The strain along [001] under uniaxial stress at which the volume per atom of Hg2MoO4 (P2_1/c) reaches 17.63 Å³, within 0.01 Å³, is sought here by calculations with r2SCAN+D3(BJ) in VASP. The settings considered here are restricted to 0, +0.8, +1.6 and +2.4 %.

The first run, at 0 %, yields 17.60 Å³.

It is known that stretching a crystal usually gives it more volume. With the current value too low, the calculation was therefore repeated at +1.6 %, which yielded 17.66 Å³.

A straight line through the last two runs reaches the target at about +0.80 %. The nearest available setting, +0.8 %, gives 17.63 Å³.

The target is thus reached within the tolerance, and the search was completed after three runs.